Selecting among crystals that contain aluminium by band gap

The aim is to find, among 13 crystals that contain aluminium, a crystal whose band gap comes to 1.0 eV within 0.2 eV. The band gap of one candidate at a time is calculated with LDA in GPAW 26.7.0. The geometries come from an earlier relaxation with PBE and were kept as they were for the present calculations. The table below gives the mean atomic mass of each candidate, which was already known before the search began.

```
candidate	structure	mean atomic mass (u)
AlF3	ReO3 type	21.0
Al2NiRh	P4/mmm	53.9
Sc2AlGa3In2O12	R3	37.4
Al3Ni3CuPt	P4mm	64.5
AlGa5As5P	Pm	65.1
Al3GaO6	R-3	24.7
AlGaAsN	P3m1	46.4
AlIn3AsP3	R3m	67.4
MgCr6Al2GaAs3	P-6m2	52.7
Y2Al2GaInN6	P1	41.7
Al2CS	R3m	24.5
AlGa3In2N6	Cm	45.8
AlGa3Sb2As2	P1	78.7
```

Since earlier results for crystals that contain aluminium show that those with a higher mean atomic mass mostly have a smaller band gap, the mean atomic mass served as a guide in choosing the next candidate.

A first calculation, for Y2Al2GaInN6, returns 2.3 eV.

That result is too high, so the next candidate is a crystal with a higher mean atomic mass: Al2NiRh, whose mean atomic mass is 53.9 u. It gives 0.0 eV.

Drawing a straight line through the two most recent results places the target near a mean atomic mass of 48.6 u. The nearest remaining candidate is AlGaAsN (46.4 u), which yields 0.0 eV.

Being below the target, this calls for a lower mean atomic mass. The next candidate is therefore AlGa3In2N6, whose mean atomic mass of 45.8 u leads to 1.0 eV.

That result matches the target of 1.0 eV, so this crystal is the one that was sought.